This section determines the pressure at which the lattice parameter a of LiF (rock salt) reaches 3.88 Å, within 0.01 Å, using WC calculations in GPAW. Runs can be carried out at 0, 3, 6 and 12 GPa, and at no other setting.

Starting at 0 GPa, the calculation returns 4.04 Å. The value obtained so far is too high. Since pressure usually shortens the lattice parameters, the next run uses 6 GPa, which gives 3.95 Å. The last two runs, joined by a straight line, point to roughly 10.7 GPa. At 12 GPa, the closest setting that can be used, the result is 3.88 Å. With the result inside the tolerance, the search is complete after three runs.